The question is at which biaxial strain in the (10-10) plane the strain normal to the plane of YZnGaO4 (R3m) reaches -0.771 %, within 0.200 %. Calculations with PBEsol in Quantum ESPRESSO 7.5 answer it. Calculations are available only at -1.6, -0.8, +0.8 and +1.6 %, so the answer must be chosen from these settings.

The search begins at +1.6 % with a value of -1.673 %. It is known that a crystal that is stretched in a plane usually gets thinner across it. The present value is too low, so the search moves to -0.8 % and obtains 0.902 %. A linear estimate places the target at about +0.76 %. At +0.8 %, the nearest available setting, the result is -0.821 %. The result is within the tolerance, which ends the search after three runs.